Using UPET with PET-OMat-S, we calculate the density of one candidate at a time until one of the 12 crystals of space group P-3m1 comes within 0.20 g/cm³ of 5.08 g/cm³.

We do know one thing in advance: the mean atomic mass of each candidate, listed below.

```json
[
  {"candidate": "Zn2PbSe2S", "mean atomic mass (u)": 87.99},
  {"candidate": "LiFeS2", "mean atomic mass (u)": 31.73},
  {"candidate": "HgSn2Se3", "mean atomic mass (u)": 112.49},
  {"candidate": "WMoSb2", "mean atomic mass (u)": 130.83},
  {"candidate": "NiWP2", "mean atomic mass (u)": 76.12},
  {"candidate": "NiRu2", "mean atomic mass (u)": 86.94},
  {"candidate": "AlNi", "mean atomic mass (u)": 42.84},
  {"candidate": "VMnP2", "mean atomic mass (u)": 41.96},
  {"candidate": "La2SeO2", "mean atomic mass (u)": 77.76},
  {"candidate": "Nb2CN", "mean atomic mass (u)": 52.96},
  {"candidate": "NiAuSb2", "mean atomic mass (u)": 124.80},
  {"candidate": "HfTi2C3", "mean atomic mass (u)": 51.71}
]
```

Earlier results for crystals of space group P-3m1 show that those with a higher mean atomic mass mostly have a higher density. We use this to guide the choice.

The first candidate is NiAuSb2, and its density comes out as 9.91 g/cm³.

That is too high, so we turn to a crystal with a lower mean atomic mass: Nb2CN, with 52.96 u. It gives 7.91 g/cm³.

Since we are above the target, we move to a lower mean atomic mass. The candidate is VMnP2 (41.96 u), and it gives 5.45 g/cm³.

To bring the result down, we pick a crystal with a lower mean atomic mass, namely LiFeS2 at 31.73 u. The calculation gives 3.72 g/cm³.

After four runs, the search ends without a match. The results so far, together with the rule that guided the search, place the wanted crystal at a mean atomic mass between 31.73 u and 41.96 u, but none of the untried candidates falls in that range. The closest result was that of VMnP2, at 5.45 g/cm³.